We are looking for a crystal with a density of 4.63 g/cm³, within 0.10 g/cm³, among 13 crystals that contain tellurium. The density of each candidate is calculated with r2SCAN+rVV10 in VASP 6.6.1, one by one.

What we already know is the mean atomic mass of each crystal:

| candidate | mean atomic mass (u) |
|---|---|
| WTeSe (P-6m2) | 130 |
| MgPbTeSe (P3m1) | 110 |
| BiTeCl (P6_3mc) | 124 |
| CdTe (zinc blende) | 120 |
| Ge4Te2SeS (Pm) | 82 |
| MgBe3Te4 (P-43m) | 70 |
| Sb2TeSeS (R3m) | 96 |
| ScGeBiTe4 (R3m) | 120 |
| TiTe2 (P6_3mc) | 101 |
| Mo4Te5Se3 (Cm) | 105 |
| GaTlTeSe (P-6m2) | 120 |
| W3Te4S2 (P1) | 125 |
| HfNbTe3S (P3m1) | 114 |

Past results for crystals that contain tellurium point the way, since a higher mean atomic mass in these crystals has mostly come with a higher density. Our first calculation, for W3Te4S2, gives 8.74 g/cm³. The value lies above the target. A crystal with a lower mean atomic mass should help, so MgBe3Te4 (70 u) is next, giving 4.64 g/cm³. That settles it: this crystal is the one we were after.